LaP (rock salt): finding the pressure that gives a chosen maximum zone-centre phonon frequency without LO shift

Goal: find the pressure at which LaP (rock salt) has a maximum zone-centre phonon frequency without LO shift of 215.2 cm⁻¹ (±3.0 cm⁻¹). All runs used MACE-MPA-0 in MACE. Runs are only available at 0, 2, 4 and 8 GPa.

I started at 0 GPa and got 157.7 cm⁻¹.

The value from the first run, at the edge of the available settings, is too low. That leaves one direction only, and 2 GPa gives 173.2 cm⁻¹.

A straight line through the last two runs reaches the target at about 7.4 GPa. The nearest available setting is 8 GPa, which gives 213.6 cm⁻¹.

Close enough to 215.2 cm⁻¹, so that ends the search after three runs.

The runs described above, in order:

\begin{tabular}{lr}
\hline
pressure (GPa) & max. phonon at Γ, no LO shift (cm⁻¹) \\
\hline
0 & 157.7 \\
2 & 173.2 \\
8 & 213.6 \\
\hline
\end{tabular}